Our goal is a density of 2.389 g/cm³, within 0.200 g/cm³, among 9 crystals of space group C2/m. We run PBEsol in the unnamed code on one candidate at a time.

The following table gives the known mean atomic mass for each candidate.

<table>
<tr><th>candidate</th><th>mean atomic mass (u)</th></tr>
<tr><td>AlCl3</td><td>33</td></tr>
<tr><td>W</td><td>184</td></tr>
<tr><td>BaBiO3</td><td>79</td></tr>
<tr><td>In2Si2O7</td><td>36</td></tr>
<tr><td>Na</td><td>23</td></tr>
<tr><td>Na2CO3</td><td>18</td></tr>
<tr><td>TiO2</td><td>27</td></tr>
<tr><td>Ti3O5</td><td>28</td></tr>
<tr><td>FeGe</td><td>64</td></tr>
</table>

Earlier results for crystals of space group C2/m show that those with a higher mean atomic mass mostly have a higher density. We use this to guide the choice. The search begins with FeGe. Its density is 8.106 g/cm³. That is too high, so we move to a crystal with a lower mean atomic mass: Na2CO3, at 18 u. It gives 2.566 g/cm³. That matches the target within the tolerance, and the search ends with this crystal.